The density of ZrHf2Ti3H6 (Pm) as a function of strain along [001] under uniaxial stress, and where it hits the target

At which strain along [001] under uniaxial stress does the density of ZrHf2Ti3H6 (Pm) reach 7.29 g/cm³, within 0.01 g/cm³? We answer this with PBE calculations in VASP. The settings available for the runs are -1.2, 0, +1.2 and +2.4 %, and no others.

First setting: +1.2 %. Result: 7.22 g/cm³. Our value is too low, and stretching a crystal usually lowers its density. The search therefore moves to 0 %, where we get 7.25 g/cm³. From the last two runs, a linear estimate points to -1.6 %. Rounding to the nearest available setting, we run at -1.2 % and obtain 7.29 g/cm³. That meets the target: at -1.2 % the value is 7.29 g/cm³. This took three runs.